# Tuning the density of SiC (zinc blende) by share of Si replaced by Sn

This search looks for the share of Si replaced by Sn that gives SiC (zinc blende) a density of 5.300 g/cm³, within 0.200 g/cm³. All runs use PBE in GPAW 26.7.0. The available settings are 0, 25, 50, 75 and 100 %. No others can be run.

First setting 100 %. The value comes out as 6.628 g/cm³.

Run one was at an extreme setting. The value was above the target. Only one direction is left to search. 50 % was tried next. Result: 5.380 g/cm³. The value is within the tolerance. The target was 5.300 g/cm³. Runs made: two runs.